For Si5GeN8 (Pm), we need the biaxial strain in the (001) plane at which its minimum direct gap comes to 3.90 eV within 0.02 eV. We find it with GFN1-xTB runs in tblite 0.8.0. We can run at 0, +1, +2 and +3 % only.

Starting at 0 %, the calculation yields 4.12 eV.

Since the opening run used a limiting setting and its value was too high, only one side is left to try. Running +1 % next gives 4.02 eV.

A straight line through the last two runs reaches the target at about +2.2 %. The nearest available setting is +2 %, which gives 3.89 eV.

The target of 3.90 eV is thus met within the tolerance after three runs.